Calculations with PBEsol in VASP 6.6.1 are used, one candidate at a time, to find which of 8 crystals with the cubic Laves structure has a maximum atomic spin moment of 6.449 μB to within 0.300 μB. Values of the mean nearest-neighbour distance, known from earlier calculations, are collected below for all candidates.

| candidate | mean nearest-neighbour distance (Å) |
|---|---|
| LuFe2 | 2.62 |
| GdMn2 | 2.67 |
| LuMn2 | 2.62 |
| GdRh2 | 2.79 |
| ScFe2 | 2.56 |
| TiCo2 | 2.45 |
| EuPd2 | 2.87 |
| GdCd2 | 3.09 |

The choice of the next candidate draws on earlier results for crystals with the cubic Laves structure: there, a larger mean nearest-neighbour distance mostly accompanies a larger maximum atomic spin moment. For LuFe2, the first candidate, the maximum atomic spin moment comes out as 1.626 μB. Next comes EuPd2, chosen for its larger mean nearest-neighbour distance of 2.87 Å because the last result was too low, and it yields 6.550 μB. Here the tolerance is met, and this crystal is the one that was looked for.